Which of 12 crystals that contain chlorine has a Young's modulus of 34 GPa, within 2 GPa? We calculate the Young's modulus for one candidate at a time with optB88-vdW in CP2K. Each candidate's volume per atom, taken from earlier calculations:

| candidate | structure | volume per atom (Å³) |
|---|---|---|
| TiCl4 | P2/c | 24.365 |
| Pt2NCl | P-4m2 | 15.857 |
| KNbCl6 | F-43m | 29.093 |
| CsSnI2Cl | P4/mmm | 44.734 |
| La2I3Cl3 | Amm2 | 32.592 |
| AuCl | P4_2/ncm | 25.102 |
| LiAgCl2 | R3m | 23.763 |
| Na4ClF3 | Pm-3m | 15.676 |
| CsSnICl2 | P4/mmm | 40.157 |
| Na2ClF | P4/mmm | 18.244 |
| CuBiTeCl2 | Cmcm | 26.690 |
| CsRbICl | P4mm | 47.452 |

In crystals that contain chlorine, a larger volume per atom tends to come with a lower Young's modulus. Earlier results show this, and it steers the next pick.

1. We start with Na2ClF, which gives 53 GPa.
2. This lies above the target. We move to a larger volume per atom and pick CuBiTeCl2 (26.690 Å³). It gives 33 GPa.

So this crystal is the one. The search took two runs.